A search for a set in-plane Young's modulus across single layers

We calculate the in-plane Young's modulus of 12 single layers one by one with PET-OMat-S in UPET until one lands within 3.00 N/m of 105.01 N/m.

Earlier calculations give the mean nearest-neighbour distance of each candidate, as listed below.

```
candidate  mean nearest-neighbour distance (Å)
HfSn3SeS7                                2.579
CuO                                      1.945
NbTeS                                    2.597
MgCl2                                    2.526
BiSbSe3                                  2.882
SnBiSbSe4                                2.912
CrTe2                                    2.706
WS2                                      2.420
BiBrO                                    2.638
TiSn3SeS7                                2.522
WSn3SeS7                                 2.512
GaN                                      1.854
```

The choice draws on earlier results for single layers: where the mean nearest-neighbour distance is larger, the in-plane Young's modulus is mostly lower. The first candidate is WSn3SeS7, with an in-plane Young's modulus of 60.56 N/m. The value undershoots, so we select CuO, whose mean nearest-neighbour distance of 1.945 Å is smaller. This gives 77.06 N/m. Below target. Next comes GaN, with a smaller mean nearest-neighbour distance (1.854 Å), and the result is 104.64 N/m. That value meets the target, which identifies this crystal and ends the search.